### Screening of crystals that contain oxygen for a target density

We sought, among 10 crystals that contain oxygen, a crystal with a density of 6.843 g/cm³, within 0.100 g/cm³. The density was calculated for one candidate at a time with PBE in VASP. Known values of mean atomic mass for the candidates are collected in the table below.

\begin{tabular}{lrr}
\hline
candidate & structure & mean atomic mass (u) \\
\hline
LaB3O6 & C2 & 26.73 \\
Bi2SiO5 & Cmc2\_1 & 65.75 \\
MgGa2O4 & R3m & 32.54 \\
HfTiO4 & P-42\_1m & 48.39 \\
Ba3Zr2TaO9 & P4/mmm & 61.29 \\
ZnIn2SnO6 & R-3 & 50.97 \\
Ag3AsO4 & P-43n & 57.82 \\
Li3TaO4 & Pmn2\_1 & 33.22 \\
MnBO3 & R-3c & 22.75 \\
Ca2CrWO8 & I-4m2 & 37.00 \\
\hline
\end{tabular}

Earlier results for crystals that contain oxygen show that those with a higher mean atomic mass mostly have a higher density, and this trend was used to guide the choice of candidates.

We began with Li3TaO4, obtaining a density of 4.746 g/cm³.

Since the result is too low, a candidate with a higher mean atomic mass was selected, namely Ba3Zr2TaO9 (61.29 u), which gives 6.864 g/cm³.

This crystal meets the requirement, and no further candidates were examined.